The biaxial strain in the (0001) plane is sought at which MoTeSe (P6_3mc) has a volume per atom of 22.01 Å³ within 0.03 Å³. Each run is a PBE+D3(BJ) calculation in GPAW. The accessible settings are limited to -1, -0.5, 0, +0.5 and +1 %.

At 0 %, the first result is 21.68 Å³. So far the value is too low, and stretching a crystal usually gives it more volume. This points to +0.5 %, which gives 21.85 Å³. The last two runs, joined by a straight line, reach the target at about +0.97 %. The run at +1 %, the nearest setting, yields 22.02 Å³. The target 22.01 Å³ is met within the tolerance, which ends the search after three runs.